### Adjustment of the biaxial strain in the (001) plane to reach a chosen band gap for KNaGeF6 (F-43m)

This workflow searches for the biaxial strain in the (001) plane that brings the band gap of KNaGeF6 (F-43m) to 6.028 eV (tolerance 0.004 eV). Each run is a PBEsol calculation in VASP. No intermediate settings are available, as runs are limited to -1.5, -1, -0.5 and 0 %.

We start at 0 %, which gives 5.947 eV.

With the first run at the limit of the range giving too low a value, the remaining settings all lie on one side of it. Of these, -1 % is taken next. The result is 6.000 eV.

Drawing a straight line through the two most recent points suggests about -1.53 %. The closest setting that can be used is -1.5 %, yielding 6.029 eV.

As this falls within the tolerance, the search is complete after three runs.

The following table records each of the runs in turn, from first to last.

```
strain (%)	band gap (eV)
0	5.947
-1	6.000
-1.5	6.029
```